The uniaxial stress of MgZnCl4 (P-4m2) as a function of strain along [110] under uniaxial stress

Calculations with r2SCAN+D3(BJ) in GPAW serve to find the strain along [110] under uniaxial stress that brings the uniaxial stress of MgZnCl4 (P-4m2) to 0.127 GPa, to within 0.030 GPa. Calculations are available only at -2, -1, +1 and +2 %, so the answer must be chosen from these settings.

Starting at -1 % gives -0.130 GPa. It is known that more stretching needs more tensile stress. The present value is too low, so the search moves to +2 % and obtains 0.300 GPa.

From a linear estimate based on the last two runs, the target should lie near +0.8 %. The run at +1 %, the nearest available setting, gives 0.144 GPa. This agrees with the target of 0.127 GPa within the tolerance, so the search ends after three runs.